There are 10 films with (11-20) faces to choose from. We look for one with an ionisation energy of 5.6 eV, within 0.1 eV, calculating one candidate at a time with HSE06@PBE in GPAW. Before these calculations, the structures were relaxed with r2SCAN.

For each candidate, the band gap is already known from previous calculations. The table below shows these values.

```json
[
  {"candidate": "GaAlAs2(11-20)", "crystal structure": "R3m", "film": "8.0 Å", "band gap (eV)": 1.742},
  {"candidate": "PbS(11-20)", "crystal structure": "P6_3mc", "film": "4.1 Å", "band gap (eV)": 2.420},
  {"candidate": "AlGaBAs3(11-20)", "crystal structure": "P3m1", "film": "7.7 Å", "band gap (eV)": 1.438},
  {"candidate": "InAlSb2(11-20)", "crystal structure": "P3m1", "film": "6.7 Å", "band gap (eV)": 1.077},
  {"candidate": "Zn2HgTe3(11-20)", "crystal structure": "P3m1", "film": "6.6 Å", "band gap (eV)": 2.070},
  {"candidate": "ZnPbS2(11-20)", "crystal structure": "R3m", "film": "5.8 Å", "band gap (eV)": 2.505},
  {"candidate": "Cd2PI(11-20)", "crystal structure": "P3m1", "film": "8.7 Å", "band gap (eV)": 2.064},
  {"candidate": "SiGe3(11-20)", "crystal structure": "R3m", "film": "7.9 Å, H-capped", "band gap (eV)": 1.791},
  {"candidate": "Al2AsP(11-20)", "crystal structure": "R3m", "film": "3.9 Å", "band gap (eV)": 2.938},
  {"candidate": "ZnCdSe2(11-20)", "crystal structure": "P3m1", "film": "4.1 Å", "band gap (eV)": 3.290}
]
```

In earlier results for films with (11-20) faces, the band gap and the ionisation energy mostly rise together, so a larger band gap points to a higher ionisation energy. This rule informs the choice.

For Al2AsP(11-20), the first candidate, the calculation yields 6.3 eV. The value lies above the target. A smaller band gap is called for, and Zn2HgTe3(11-20), at 2.070 eV, gives 5.6 eV. With this result the target is met within the tolerance. This crystal is the answer, and the search took two runs.